## Biaxial strain in the (0001) plane as a means to set the volume per atom of MgZn3S4 (P3m1)

Using SIESTA with PBE, we search for the biaxial strain in the (0001) plane that brings the volume per atom of MgZn3S4 (P3m1) to 21.490 Å³ within 0.030 Å³. The accessible settings are restricted to -0.75, 0, +0.75 and +1.5 %.

The run at 0 % returns 21.279 Å³.

Because stretching a crystal usually gives it more volume, a value that is too low points to +0.75 %. It gives 21.487 Å³. With this result within tolerance, the search for 21.490 Å³ ends.